Finding the pressure that gives TiSiO4 (R-3m) a set volume per atom

The volume per atom of TiSiO4 (R-3m) depends on the pressure. We look for the setting that gives 20.6 Å³, within 0.1 Å³. Each run uses SevenNet-l3i5 in SevenNet. The runs exist for 0, 2, 4 and 8 GPa, and for no other settings.

At 4 GPa the calculation gives 19.9 Å³. Physics points the way here: pressure lowers the volume per atom. With the value too low, we pick 2 GPa. The result is 20.2 Å³.

Fit a straight line to the last two points. It predicts the target at about -0.7 GPa. At 0 GPa, the nearest setting, we obtain 20.6 Å³. This meets the target of 20.6 Å³. The search ends.